Search over strain along [1-100] under uniaxial stress for a target mean nearest-neighbour distance of Ga3InTe4 (P3m1)

The target was a mean nearest-neighbour distance of 2.6268 Å, within 0.0006 Å, for Ga3InTe4 (P3m1), to be reached by choosing the strain along [1-100] under uniaxial stress. The calculations were done with PBE+D3(BJ) in GPAW. No runs were possible at settings other than -2, -1, 0, +1 and +2 %.

A first run was made at +2 %, giving 2.6305 Å. The value so far was too high. Since stretching a crystal usually moves its atoms apart, the next run used +1 %, which gave 2.6288 Å. A linear estimate from the last two runs put the target at about -0.2 %, so the next run was at 0 %, the closest setting available. It gave 2.6272 Å. That value was close enough to 2.6268 Å, and the search stopped there, having taken three runs.

The runs described above are collected in the table below, in the order in which they were performed.

| strain (%) | mean nearest-neighbour distance (Å) |
|---|---|
| 2 | 2.6305 |
| 1 | 2.6288 |
| 0 | 2.6272 |